## Search over biaxial strain in the (100) plane for the mean nearest-neighbour distance of CuO (P4_2/mmc)

Which biaxial strain in the (100) plane brings the mean nearest-neighbour distance of CuO (P4_2/mmc) to 1.9572 Å, within 0.0008 Å? SevenNet-0 calculations in SevenNet are made at several settings to find out. The available settings are limited to 0, +1.5, +3 and +4.5 %.

A first calculation at 0 % yields 1.9535 Å.

It is known that stretching a crystal usually moves its atoms apart. The value so far being too low, +1.5 % was chosen next and gave 1.9576 Å.

This is within the tolerance. The search ends after two runs.